For GaInS3 (Cm), the aim is to find the biaxial strain in the (010) plane at which the minimum direct gap comes to 1.09 eV, within 0.02 eV, using LDA calculations in VASP 6.6.1. Only the settings -0.75, 0, +0.75 and +1.5 % were available for the runs.

A first run is made at +1.5 % and gives 0.98 eV. Because the opening run already used the outermost setting and came out too low, the search could move in one direction only. The next run used +0.75 %, with the result 1.09 eV. With 1.09 eV at +0.75 %, the target of 1.09 eV is met, after two runs in total.